### Search among crystals of space group Imm2 that contain germanium for a given density

We seek, among 8 crystals of space group Imm2 that contain germanium, one whose density is 3.948 g/cm³ within 0.100 g/cm³, calculating the density of one candidate at a time with PBEsol in GPAW 26.7.0. Candidates and their known mean atomic mass:

\begin{tabular}{lr}
\hline
candidate & mean atomic mass (u) \\
\hline
CsLiGe2 & 71.28 \\
Ge2Sn3Pb & 118.10 \\
SiGe4Sn & 72.89 \\
SiGe & 50.36 \\
Si2Ge3C & 47.68 \\
Mg2GeH2O5 & 20.33 \\
SiGeC & 37.58 \\
Cu2GeSe3 & 72.77 \\
\hline
\end{tabular}

The choice is guided by earlier results for crystals of space group Imm2 that contain germanium, in which those with a higher mean atomic mass mostly also have a higher density.

First, Mg2GeH2O5. Result: 2.708 g/cm³.

Too low, so a crystal with a higher mean atomic mass is next: SiGe, with mean atomic mass 50.36 u. It gives 3.900 g/cm³.

This meets the target of 3.948 g/cm³, so the search ends with this crystal.